## Screening crystals that contain vanadium by their longitudinal speed of sound

In this example we ask which of 13 crystals that contain vanadium has a longitudinal speed of sound of 5.5 km/s, within 0.1 km/s. The longitudinal speed of sound is calculated for one candidate at a time, using SevenNet-l3i5 in SevenNet 0.13.0.

The table below gives the mean atomic mass of each candidate, which is known in advance.

```
candidate,structure,mean atomic mass (u)
ZrVB2,P4/mmm,40.9
VWN2,Pmm2,65.7
VCo2PtSi2,P2_1/m,70.0
ZrTi2VN4,C2/m,36.7
Sc2V2CuIr,P4/mmm,74.6
VNi2Pd3Si3,Amm2,63.5
V6InSn,Pm-3,67.4
Nb3VO8,Pmmm,38.1
Ti2VWSi4,Pmm2,55.4
TaV3B4,P-1,47.1
TiV3Co2Pd2Si4,Pm,53.6
BaVBi2,I4/mmm,151.6
VCoSi,half-Heusler,46.0
```

For crystals that contain vanadium, earlier results suggest a simple rule: where the mean atomic mass is higher, the longitudinal speed of sound is mostly lower. We let this rule guide the search.

A first calculation is made for ZrVB2. The result is 7.5 km/s. We are above the target, so we look for a higher mean atomic mass. The choice falls on Sc2V2CuIr, with 74.6 u, which gives 4.5 km/s. Assuming a straight line through the two most recent points, the target should correspond to a mean atomic mass of about 63.4 u. We therefore calculate VNi2Pd3Si3, whose mean atomic mass of 63.5 u is closest, and obtain 5.5 km/s. This crystal therefore meets the target of 5.5 km/s, and the search is complete. It took three runs.